The target is a strain normal to the plane of -2.20 % for MgZn3Cd2O6 (Cm), within 0.20 %. The setting to vary is the biaxial strain in the (100) plane. Each run uses PW91 in SIESTA. Only the following settings can be computed: -2, -1, +1 and +2 %.

The search begins at +1 %. This gives -1.18 %.

The value so far is too high. We know that a crystal that is stretched in a plane usually gets thinner across it. The next setting is therefore +2 %. It gives -2.33 %.

This is close enough. The search is complete after two runs.